This section searches for the biaxial strain in the (0001) plane at which WTeSe (P6_3mc) has an in-plane stress of -1.429 GPa, within 0.300 GPa. The runs use PET-OMat-S+D3(BJ) in UPET. No values are stored for settings other than -1.5, -0.75, +0.75 and +1.5 %.

First, at +1.5 %: 2.610 GPa. So far the result is too high, and more stretching needs more tensile stress. This points to -0.75 % as the next setting. It gives -1.460 GPa. With -1.460 GPa at -0.75 %, the target of -1.429 GPa is met, and the search ends after two runs. For exactly -1.429 GPa, interpolation between the runs gives a setting of about -0.733 %.